### The biaxial strain in the (11-20) plane at which YAl3Ga2N6 (P3m1) reaches the minimum direct gap I was after

At which biaxial strain in the (11-20) plane does the minimum direct gap of YAl3Ga2N6 (P3m1) come to 2.810 eV, within 0.030 eV? I tried to answer this with HSE06@PBE calculations in GPAW. The structures themselves come from an earlier relaxation with PBE. I could only run the calculations at 0, +1, +2 and +3 %, so the answer has to come from those settings.

The first calculation, at +2 %, comes out at 3.002 eV. Since the value is too high and one run cannot show the direction, I added a run at +1 %. It gives 3.182 eV.

Fitting a straight line to the last two runs points to about +3.1 %. The nearest setting, +3 %, gives 2.817 eV. Since this is within the tolerance, there was no need for another run.